### Biaxial strain in the (001) plane required for a given effective electron mass in YScSi2O7 (C2)

For YScSi2O7 (C2), the biaxial strain in the (001) plane is varied until the effective electron mass comes to 2.10 mₑ within 0.01 mₑ. Method: PBE, program: VASP 6.6.1. Only the settings -1.5, -0.75, 0, +0.75 and +1.5 % are available for calculation.

Run 1, at +0.75 %: 2.13 mₑ. This is too high. The direction is not known from one run, so a second run is made at +1.5 %. It gives 2.18 mₑ. The last two runs, joined by a straight line, put the target near +0.30 %. At 0 %, the nearest available setting, 2.10 mₑ is obtained. The value is within the tolerance, and the search was stopped here, after three runs.